Which biaxial strain in the (0001) plane brings the maximum zone-centre phonon frequency without LO shift of AlCuO2 (P6_3/mmc) to 823 cm⁻¹, within 2 cm⁻¹, can be answered with PBEsol+D3(BJ) calculations in the unnamed plane-wave code, and that is what was done here. We can run the calculation at -1.2, 0, +1.2 and +2.4 % and at no other setting.

A first calculation at 0 % comes out at 853 cm⁻¹.

The result lies above the target, and a second run at +2.4 % is needed to see which way the value moves. It comes out at 824 cm⁻¹.

That meets the target within the tolerance, so we can stop here.